Setting the volume per atom of AlCu (P2_1/m) through control of biaxial strain in the (010) plane

For AlCu (P2_1/m), the biaxial strain in the (010) plane is sought at which the volume per atom comes to 13.39 Å³, with a tolerance of 0.03 Å³. Each run uses PBEsol as implemented in VASP 6.6.1. The available runs are restricted to the settings -2, -1, 0, +1 and +2 %.

A first calculation at 0 % gives 13.49 Å³. The last value was too high. Because stretching a crystal usually gives it more volume, the search continued at -1 %, where the value is 13.32 Å³. No setting meets the tolerance. The target of 13.39 Å³ lies between the results for the neighbouring settings -1 % and 0 %, but neither is close enough. The nearer of the two is -1 %, with 13.32 Å³. Linear interpolation between the two results reaches the target at about -0.6 %.